Using LDA in SIESTA, we searched for the biaxial strain in the (0001) plane that brings the in-plane stress of CdPbTe2 (R-3m) to -1.092 GPa, with a tolerance of 0.100 GPa. Our runs are restricted to -1.5, -0.75, +0.75 and +1.5 %, which means any answer must come from among these points.

The first run, at +0.75 %, gave 0.530 GPa.

Since more stretching needs more tensile stress, and the value found so far was too high, the search shifted to -1.5 %, where the result was -1.135 GPa.

Since this is within the tolerance, the search was complete.

By interpolation between the runs, exactly -1.092 GPa corresponds to a setting of about -1.442 %.